Task: find the biaxial strain in the (0001) plane at which the band gap of Sc2AlInO6 (R3) reaches 4.02 eV, within 0.03 eV. Calculations with PBEsol in Quantum ESPRESSO 7.5 answer this. The available settings are limited to -2, -1, 0, +1 and +2 %. No other values can be run.

At +2 %, the result is 3.55 eV.

The opening run at the end of the available range fell short of the target. With one side excluded, +1 % is tried next. It gives 3.73 eV.

The last two runs, joined by a straight line, meet the target at roughly -0.6 %. The next run is at -1 %: 4.02 eV.

With this result inside the tolerance, the search ends. It took three runs.

All runs are collected in the following table in the order of execution.

| strain (%) | band gap (eV) |
|---|---|
| 2 | 3.55 |
| 1 | 3.73 |
| -1 | 4.02 |